**Searching crystals that contain magnesium for a target minimum direct gap**

There are 12 crystals that contain magnesium to choose from. We want one with a minimum direct gap of 3.0 eV, give or take 0.2 eV. Each candidate is calculated in turn with LAK in VASP. A separate method, r2SCAN, was used earlier to relax the crystal structures.

The mean atomic mass of every candidate is already known. The table lists it.

<table>
<tr><th>candidate</th><th>structure</th><th>mean atomic mass (u)</th></tr>
<tr><td>Mg3Hf2O7</td><td>Cmc2_1</td><td>45</td></tr>
<tr><td>Mg4HgTe5</td><td>I-4</td><td>94</td></tr>
<tr><td>KMgBi</td><td>P4/nmm</td><td>91</td></tr>
<tr><td>Mg4Si3GeN8</td><td>P1</td><td>23</td></tr>
<tr><td>Mg2Zn5CdO8</td><td>Cm</td><td>38</td></tr>
<tr><td>Sr2MgSn2O7</td><td>P-42_1m</td><td>46</td></tr>
<tr><td>Mg3Ti2O7</td><td>Cmc2_1</td><td>23</td></tr>
<tr><td>Mg4Zn3O7</td><td>R3m</td><td>29</td></tr>
<tr><td>MgSiAsP</td><td>I2_12_12_1</td><td>40</td></tr>
<tr><td>Mg2SiGeO6</td><td>R3</td><td>25</td></tr>
<tr><td>MgO</td><td>zinc blende</td><td>20</td></tr>
<tr><td>Mg8Te7Se</td><td>Pmm2</td><td>73</td></tr>
</table>

Among crystals that contain magnesium, a higher mean atomic mass mostly goes with a smaller minimum direct gap, according to earlier results. The search uses this to pick the next candidate. The first candidate is Mg2SiGeO6. Its minimum direct gap comes out at 6.1 eV. The result is above the target. We turn to a crystal with a higher mean atomic mass: Mg8Te7Se, at 73 u. Its result is 3.1 eV. This is the crystal the search was looking for.